## Finding the share of Hf replaced by Ti that gives HfSe2 (P2_1/c) a chosen band gap

Our task is to find the share of Hf replaced by Ti at which HfSe2 (P2_1/c) has a band gap of 0.335 eV, within 0.020 eV. Calculations with MS0, run in VASP, will answer it. Only the settings 0, 25, 50, 75 and 100 % are open to calculation, and no values in between can be tried.

Starting at 50 %, we find 0.470 eV. This is too high, and a single run does not tell us which way to go. A second run at 0 % gives 0.831 eV. By a straight-line estimate from the two latest runs, we need about 69 %. The closest setting is 75 %, which gives 0.386 eV. Since we are closer but not yet there, the next run goes further, to 100 %. It gives 0.337 eV. This result lies within the tolerance, which completes the search.